The aim is to find the strain along [010] under uniaxial stress at which CdSnSbBr (Pmmn) has a uniaxial stress of 0.181 GPa, to within 0.040 GPa. Each trial setting is calculated with PBEsol using the unnamed plane-wave code. Runs are available at -1.5, -0.75, +0.75 and +1.5 % and at no other settings.

The search opens with a run at −1.5 %, which gives −0.360 GPa. The value obtained so far is too low. Since more stretching needs more tensile stress, the next run uses +0.75 %, which gives 0.197 GPa. With this result inside the tolerance, we stop after two runs.